The question here is which of 9 crystals that contain tin has a formation energy of -1.6925 eV/atom, within 0.1000 eV/atom. The formation energy is calculated with PBEsol+D3 in GPAW, one candidate at a time. The table below gives the mean atomic mass of every candidate, which is known beforehand.

```
candidate	structure	mean atomic mass (u)
GeSn2C	Pmm2	81
Si3Ge2SnC2	P3m1	47
CdSnP2	I-42d	73
ZnBeSn2As4	I-42m	76
SnSe2	CdI2 type	92
CaSnO3	R-3	41
Ca6GeSnO2	Fm-3m	46
Zn2GeSnAs4	I-4	78
SrCaSn2O6	P4/mmm	46
```

Earlier results for crystals that contain tin show that those with a higher mean atomic mass mostly have a higher formation energy. This guides the choice of the next candidate. The first candidate is CdSnP2, whose formation energy comes out at -0.1240 eV/atom. Since the result exceeds the target, the next choice is Si3Ge2SnC2, whose mean atomic mass of 47 u is lower. It yields 0.4049 eV/atom. This did not go as the rule of thumb suggested: Si3Ge2SnC2 is further from the target. The mean atomic mass is only part of the picture, so we continue. Since the result exceeds the target, the next choice is Ca6GeSnO2, whose mean atomic mass of 46 u is lower. It yields -1.7044 eV/atom. So this is the crystal that was looked for, and no further candidates need to be checked.